# Locating a wanted formation energy among crystals of space group C2/c

We look for the crystal among 10 crystals of space group C2/c whose formation energy is -1.406 eV/atom, within 0.060 eV/atom, and calculate the formation energy of one candidate at a time with PBE+U in VASP. The known mean atomic mass of the candidates is collected in the following table.

```
candidate,mean atomic mass (u)
CrTlRhO4,60.47
SrNiSi2O6,29.85
LiMn2PbF9,38.08
RbNaFeO2,39.26
TlNi2PbF9,53.84
LiMn3F7,27.70
NaNi2AgF7,34.66
Mn2AlF9,25.65
MgCr4O7,28.69
VAgGeO5,38.93
```

Earlier results for crystals of space group C2/c show that those with a higher mean atomic mass mostly have a higher formation energy, and this guides the choice of the next candidate.

1. The first candidate is Mn2AlF9, and its formation energy is -3.132 eV/atom.
2. Since the value is too low, the search moves to TlNi2PbF9, whose mean atomic mass is higher at 53.84 u. Its result is -2.326 eV/atom.
3. The result falls short of the target. We turn to a crystal with a higher mean atomic mass, CrTlRhO4 with 60.47 u, and obtain -1.445 eV/atom.

This matches the target of -1.406 eV/atom, and the search stops after three runs.